The task is to find the biaxial strain in its plane that brings the mean nearest-neighbour distance of GeSe (single layer) to 2.552 Å within 0.001 Å. To this end, calculations were performed with AM05 in SIESTA. The available settings are limited to -1.5, 0, +1.5 and +3 %, and calculations at intermediate values are not possible.

The initial run was made at 0 % and produced 2.548 Å. This value is too low, and a single run does not show in which direction to proceed. A second run was therefore made at -1.5 %, giving 2.553 Å. The run at -1.5 %, with 2.553 Å, satisfies the target of 2.552 Å. In total, two runs were made. Between the runs, an interpolation places the exact value of 2.552 Å at about -1.20 %.